A mean nearest-neighbour distance of 2.5730 Å, to within 0.0400 Å, is wanted from among 13 crystals that contain tin. The mean nearest-neighbour distance is worked out in VASP 6.6.1 with r2SCAN, one crystal at a time. Each candidate's mean atomic mass is known beforehand. The values are as follows.

```
candidate	structure	mean atomic mass (u)
Ge4Sn3Se7	C2/m	85.7
In2CdSnO6	P-6m2	55.7
Ni3AuSn4	Pmma	106.0
SiSn2N4	spinel	45.9
CuAgSn2	P3m1	102.2
WSnTe4	P2/m	135.5
Sn8SeS7	P2/m	78.3
SiSn	P-3m1	73.4
SiSn2	Imma	88.5
Ge5Sn4Pb	R3m	104.5
Cs2BaSnBr2Cl4	I4/mmm	82.3
Si5Ge2SnC4	Cm	37.7
Zr2SnPb3O9	Cmmm	71.1
```

Earlier results for crystals that contain tin show that those with a higher mean atomic mass mostly have a larger mean nearest-neighbour distance. This guides the choice here, though the rule is drawn from crystals that contain tin only.

SiSn2N4 is calculated first and gives 1.9234 Å. Since the value is too low, Ge4Sn3Se7 is chosen for its higher mean atomic mass of 85.7 u. Its result is 2.8142 Å. Linear estimate from the last two results: a mean atomic mass of about 74.9 u. The closest remaining candidate is SiSn, at 73.4 u. It gives 2.5360 Å. Having found the crystal that meets the target, the search stops after three runs.